We seek the pressure for which the density of MgPbSe2 (I4/mcm) equals 6.74 g/cm³ within 0.03 g/cm³. The calculations are done with PBE using GPAW. Only the settings 0, 1, 2 and 4 GPa were available for the runs.

At 0 GPa, the calculation yields 6.47 g/cm³. The result so far is too low. It is known that pressure raises the density. The next run therefore uses 1 GPa. It gives 6.61 g/cm³.

The last two runs suggest, on a straight line, a setting of about 1.9 GPa. The closest available choice is 2 GPa, which gives 6.74 g/cm³. The tolerance is met, and the search stops after three runs.